This experiment determines, with RPBE in GPAW, the biaxial strain in the (0001) plane at which BiFeO3 (R3c) has a maximum atomic spin moment within 0.01 μB of 2.90 μB. The structures used here come from an earlier relaxation carried out with PBE. The available settings are limited to -4.5, -3, -1.5 and 0 %, and each run uses one of these.

At 0 % the first result is 3.34 μB. The first run used an end setting of the range and its result was too high, so only settings on one side remain. The next is -1.5 %, which gives 3.24 μB. Right direction, insufficient step. Next run at -4.5 %: 2.87 μB. With the target lying between the results at -4.5 % and -1.5 %, a run at -3 % follows, returning 2.94 μB. The target of 2.90 μB falls between the results for -4.5 % and -3 %, which are neighbouring settings, and no available setting lies between them. Both results miss the tolerance. The better of the two is -4.5 %, with 2.87 μB, and a straight-line estimate puts the target at about -3.9 %.